### Target uniaxial stress of TiAl6W (C2/m): search over strain along [100] under uniaxial stress

Sought: the strain along [100] under uniaxial stress at which TiAl6W (C2/m) has a uniaxial stress of 1.327 GPa, within 0.300 GPa. Calculated with MACE-MPA-0 in MACE 0.3.16. The available settings are limited to -1, -0.5, +0.5 and +1 %.

First run at -1 %: -2.681 GPa. The value so far is too low. Since more stretching needs more tensile stress, the next run uses +0.5 %, which gives 1.296 GPa. That is close enough to the target, so the search stops here.